This run series determines the strain along [110] under uniaxial stress at which the minimum optical phonon frequency of ZrO2 (P4_2/nmc) reaches 86.40 cm⁻¹, within 3.00 cm⁻¹. Each run is a PBEsol calculation in VASP. Calculations are restricted to the settings 0, +1.2, +2.4 and +3.6 %.

Run one uses 0 %. It yields 117.50 cm⁻¹.

The first run used the setting at one end of the range, and its value is too high. Only settings on one side of it remain. The next run uses +1.2 %. It gives 103.83 cm⁻¹.

Fitting a straight line to the last two runs gives an estimate of +2.7 %. The run is made at +2.4 %, the nearest available setting. The result is 87.18 cm⁻¹.

This value lies within the tolerance. The search is complete after three runs.